AlInAs2 (P-4m2) and the share of As replaced by P needed for a target lattice parameter c

To find where the lattice parameter c of AlInAs2 (P-4m2) comes to 5.834 Å, within 0.010 Å, we vary the share of As replaced by P and calculate each setting with PET-OMAD-S in UPET 0.3.1. We can compute the crystal only at 0, 25, 50, 75 and 100 %.

The first run, at 100 %, gives 5.681 Å. No setting lies past the first one, and that first run gives a value that is too low. The search therefore turns to the remaining side and tries 50 %, which produces 5.790 Å. A straight line through the last two runs reaches the target at about 30 %. The nearest available setting is 25 %, and it gives 5.837 Å. That is within the tolerance, so the search stops here.